A search for a target mean nearest-neighbour distance of KLaHf2O6 (Amm2) by adjusting the pressure

At which pressure does the mean nearest-neighbour distance of KLaHf2O6 (Amm2) come to 2.1899 Å, within 0.0010 Å? This is answered with calculations using PET-OMat-S in UPET 0.3.1. The choice is limited to 0, 2.5, 5 and 7.5 GPa, because runs were possible only at these settings.

The search begins at 0 GPa, and the result there is 2.1954 Å. Up to this point the value was too high. It is known that pressure usually brings the atoms closer together, so the search moved to 5 GPa and obtained 2.1867 Å. The last two runs give a linear estimate of about 3.2 GPa. The nearest setting to this is 2.5 GPa, where the result is 2.1920 Å. The target of 2.1899 Å lies between the results for 2.5 GPa and 5 GPa, which are neighbours among the available settings. Neither result is within the tolerance, so the search found no matching setting. The nearest is 2.5 GPa at 2.1920 Å, and linear interpolation puts the target at about 3.5 GPa.